Target: a minimum direct gap of 4.74 eV ± 0.08 eV. Candidates: 8 crystals of space group R3c. Method: PW91, SIESTA 5.4.2, one candidate per run. The formation energy of each candidate is known from earlier calculations and is listed below.

```
candidate  formation energy (eV/atom)
YScO3                          −3.667
AlGaO3                         −2.455
AlInO3                         −2.271
LiNbO3                         −2.680
ScInO3                         −2.606
ScBiO3                         −2.415
ScAlO3                         −3.334
AlBiO3                         −2.107
```

The choice is guided by earlier results for crystals of space group R3c: in most of them, a higher formation energy is accompanied by a smaller minimum direct gap. The first candidate is ScBiO3, and its minimum direct gap comes out at 3.02 eV. This is too low, so a crystal with a lower formation energy is taken next: ScAlO3, with −3.334 eV/atom. It gives 4.79 eV. That identifies the crystal in question, and the search stops here.